Problem: which of 11 crystals of space group Pmmm has a Young's modulus of 220.54 GPa, within 4.00 GPa? The Young's modulus is calculated for one candidate at a time with MACE-MPA-0 in MACE 0.3.16. Earlier calculations give the following values of volume per atom for the candidates.

```
candidate      volume per atom (Å³)
HfTiV2O8                      11.09
CrFeRh2                       13.23
Mn2Fe2Ni3Pd                   12.38
Cd4TeSe2S                     24.27
InFe3Rh4                      14.62
Ni3Pd2Pt3                     13.93
Mg2Co3Ni3C2                   10.86
FeCoNi2Pd2Pt2                 13.58
Ti3TaSi2Ge2                   15.77
Fe2Co3Ag3                     13.88
MnCoPdPt                      14.13
```

Since earlier results for crystals of space group Pmmm show that a larger volume per atom mostly comes with a lower Young's modulus, the volume per atom serves as a guide.

To start, we take Cd4TeSe2S, which gives 60.19 GPa.

Too low, then. Next is FeCoNi2Pd2Pt2, whose volume per atom of 13.58 Å³ is smaller, and it yields 221.88 GPa.

That result matches the target of 220.54 GPa, and the search stops after two runs.